**Number of layers and the band gap of GeS (Pnma)**

Target: a band gap of 2.48 eV ± 0.03 eV for GeS (Pnma), by adjusting the number of layers. Calculations: GLLB-SC, GPAW. All calculations start from structures relaxed with rev-vdW-DF2. The calculations can be run at 1, 2, 3 and 4 layers and at no other settings.

At 1 layer, the calculation gives 2.89 eV.

2 layers is tried next and gives 2.47 eV. It was the only direction left, because the first run used an extreme setting and its value was too high. With this result inside the tolerance, the search is complete.